# Selection of a crystal from crystals of space group C2 by its band gap

The question is which of 9 crystals of space group C2 has a band gap of 0.591 eV, within 0.100 eV. The band gap is calculated for one candidate at a time with LDA in CP2K 2026.2.

For each candidate, mean nearest-neighbour distance is already known from earlier calculations and is listed here:

| candidate | mean nearest-neighbour distance (Å) |
|---|---|
| Cd2AsP3 | 2.338 |
| Al3Ag5 | 2.726 |
| Cd2SeS | 2.540 |
| In4N3F3 | 2.150 |
| Al4N3F3 | 1.856 |
| CO2 | 1.378 |
| Al2BBiO6 | 1.624 |
| Ga4N3F3 | 1.940 |
| In5As3N2 | 2.302 |

Previous results on crystals of space group C2 were used as a guide. For these, a larger mean nearest-neighbour distance has mostly been accompanied by a smaller band gap.

1. For CO2, taken as the first candidate, 7.667 eV is obtained.
2. As the result is above the target, Cd2SeS was chosen next for its larger mean nearest-neighbour distance (2.540 Å). This gives 0.585 eV.

This crystal is thus the one that was sought, found after two runs.